We are looking among 13 crystals of space group Cmcm for one with a maximum zone-centre phonon frequency without LO shift of 441.1 cm⁻¹, give or take 30.0 cm⁻¹. Each candidate is calculated separately with PBE in VASP 6.6.1.

Earlier calculations provide the bulk modulus for every candidate, listed in the following table.

```
candidate	bulk modulus (GPa)
Li2AgBi	29.6
MgHf2O5	151.5
K2LiSb	14.4
WSiGe	195.1
Ge3Pb	43.6
TaCuO3	52.9
Li2AgAs	37.2
LiTaO3	69.7
WO3	148.4
TaSbO5	191.1
BiAsO4	50.2
Na2PdAs2	26.4
Li2AgSb	31.8
```

Earlier results for crystals of space group Cmcm show that those with a higher bulk modulus mostly have a higher maximum zone-centre phonon frequency without LO shift. We use this to choose the next candidate.

Starting with LiTaO3, we get 860.2 cm⁻¹. Too high, which points to a lower bulk modulus. K2LiSb, at 14.4 GPa, gives 436.9 cm⁻¹. That matches the target 441.1 cm⁻¹ within the tolerance, so this is the crystal we wanted.